Target: a minimum direct gap of 0.695 eV, within 0.100 eV. Candidates: 11 crystals that contain gallium. Method: RPBE in SIESTA, one crystal per run. The structures used here were first relaxed with PBE. The tabulated values were then calculated on those fixed structures. For each candidate the mean atomic mass is known in advance. The values are as follows.

| candidate | structure | mean atomic mass (u) |
|---|---|---|
| YAl2Ga4InN8 | Cm | 40.54 |
| Al2Ga4As3P3 | P3m1 | 54.21 |
| ScGaO3 | C2/m | 32.54 |
| Ga3InN4 | P3m1 | 47.50 |
| Ga2O3 | C2/m | 37.49 |
| GaAs | wurtzite | 72.32 |
| ScAl2GaO6 | R3 | 26.46 |
| AlGa5In2N8 | P3m1 | 44.83 |
| Ga3In3B2N8 | P3m1 | 42.96 |
| GaAlP2 | R3m | 39.66 |
| Al2GaIn3N6 | P3m1 | 46.02 |

We rely on a trend seen earlier for crystals that contain gallium: where the mean atomic mass is higher, the minimum direct gap is mostly smaller. This helps decide which candidate comes next.

We start with GaAs. It gives 0.344 eV. Too low. We move to a crystal with a lower mean atomic mass, namely Ga3InN4 (47.50 u), which gives 0.724 eV. That meets the requirement, and this crystal is the one the search was after. The search took two runs.